There are 10 crystals of four elements to choose from, and the one wanted has a density of 6.19 g/cm³, to within 0.30 g/cm³. Its density is found by calculations with PBEsol in VASP 6.6.1, done for one candidate after another. Each candidate's mean atomic mass is known in advance and appears in the table below.

```
candidate           mean atomic mass (u)
HfSiSnC (Pmm2)                        84
NaV2HO6 (R3)                          22
Co2Ni2Pt3Ru (P4mm)                   115
SiGeC2O8 (P1)                         21
Fe6SiGe2Sn3 (P3m1)                    72
YGaRu3Bi (P-6m2)                     112
NaGa2CdPd (P4/nmm)                    76
GaIn2FeS6 (P-6m2)                     55
Ta2Nb2P3N (C2)                        82
BeCd3Se2S2 (Cmm2)                     71
```

Among crystals of four elements, a higher mean atomic mass has mostly been found together with a higher density in earlier results, so this helped decide which candidate to try next.

1. SiGeC2O8 is calculated first, with a result of 2.84 g/cm³.
2. Since the result is below the target, a crystal with a higher mean atomic mass is chosen next. This is GaIn2FeS6, whose mean atomic mass is 55 u, and it gives 4.59 g/cm³.
3. The last two results give a straight line. The target lies at a mean atomic mass of about 86 u. Of the candidates left, HfSiSnC is closest (84 u). It gives 7.83 g/cm³.
4. A straight line through the two latest results points to a mean atomic mass near 69 u. The remaining candidate closest to this is BeCd3Se2S2 (71 u). The calculation yields 5.08 g/cm³.
5. A linear estimate points to a mean atomic mass of about 76 u. Among the remaining crystals, NaGa2CdPd is closest (76 u). For it, 6.14 g/cm³ is found.

This result is close enough to the target of 6.19 g/cm³, so the search ends with this crystal after five runs.